We determine the biaxial strain in the (001) plane at which SnSe (rock salt) attains a density of 6.09 g/cm³ to within 0.01 g/cm³, using PBEsol in GPAW. No setting other than -0.8, 0, +0.8 and +1.6 % can be sampled.

The search begins at 0 %, with a result of 6.27 g/cm³. The value obtained so far is too high. It is known that stretching a crystal usually lowers its density, so the search moves to +1.6 % and obtains 6.09 g/cm³. This value falls inside the tolerance, which concludes the search.